## Longitudinal speed of sound of FeSi2 (P4/mmm) as a function of share of Si replaced by Ge, and where it meets the target

At what share of Si replaced by Ge does the longitudinal speed of sound of FeSi2 (P4/mmm) come to 7.5 km/s, within 0.1 km/s? The runs below, done with SevenNet-l3i5 in SevenNet, answer this. Keep in mind that we can run it at 0, 25, 50, 75 and 100 %, and at no other setting.

The first setting tried was 50 %, and it gave 5.6 km/s. That is too low, and from one run alone it isn't clear which way to go, so the second run was at 100 %. It gave 4.6 km/s. That step went the wrong way, so the next run was at 0 %, on the other side. It gave 7.5 km/s. That meets the target within the tolerance, so there was no need to go further. In all, the search used three runs.